# Determination of the biaxial strain in the (010) plane that sets the mean nearest-neighbour distance of CoNi2PdSi8 (Cm)

This search looks for the biaxial strain in the (010) plane that gives CoNi2PdSi8 (Cm) a mean nearest-neighbour distance of 2.3403 Å, allowing 0.0020 Å. All runs are done in SIESTA 5.4.2 with PBEsol. For this search, runs are limited to -0.8, 0, +0.8 and +1.6 %.

At +1.6 %, the first calculation yields 2.3434 Å. 0 % is chosen next because the value so far is too high and stretching a crystal usually moves its atoms apart. It gives 2.3257 Å.

Between 0 % and +1.6 % the value crosses the target. At +0.8 % the result is 2.3355 Å. The target of 2.3403 Å lies between the results for +0.8 % and +1.6 %, two neighbouring settings, but neither result is within the tolerance. The search ends without a match. The closest result is 2.3434 Å, from +1.6 %. A straight line between the two results reaches 2.3403 Å at about +1.29 %.